# Strain along [110] under uniaxial stress as a control on the mean nearest-neighbour distance of GaInSb2 (P-4m2)

I sought the strain along [110] under uniaxial stress at which the mean nearest-neighbour distance of GaInSb2 (P-4m2) comes to 2.7113 Å with a tolerance of 0.0007 Å, running PBEsol calculations in VASP at several settings. Calculations are available only at the following settings: -2, -1, 0, +1 and +2 %.

The run at 0 %, with which I began, gives 2.7068 Å. It is known that stretching a crystal usually moves its atoms apart. With the current value too low, this points me towards +2 %, where the result is 2.7136 Å. Drawing a straight line through the two most recent points, I expect the target at about +1.3 %. The nearest setting I can use is +1 %, giving 2.7099 Å. The search ends without a setting that satisfies the tolerance. I find the target of 2.7113 Å enclosed by the results of the neighbouring settings +1 % and +2 %, yet both miss it by too much. The closest result is 2.7099 Å, for +1 %. Interpolating linearly between the two, I estimate that the target would be reached at about +1.4 %.